We want to find the biaxial strain in the (010) plane at which Fe2Ni3Pd2Ru (Pmm2) has a mean nearest-neighbour distance of 2.5149 Å, give or take 0.0030 Å. To do so, we run calculations with PBE in VASP 6.6.1. It helps to keep in mind that the calculations cover just -1.5, -0.75, 0, +0.75 and +1.5 %, and nothing beyond these settings.

The search opens at 0 %, with a result of 2.5337 Å. It is known that stretching a crystal usually moves its atoms apart. Because the result obtained so far is too high, the next run uses -0.75 %, and it yields 2.5141 Å.

This result is within the tolerance, which brings the search to an end. The runs also allow an interpolated estimate: exactly 2.5149 Å at about -0.719 %.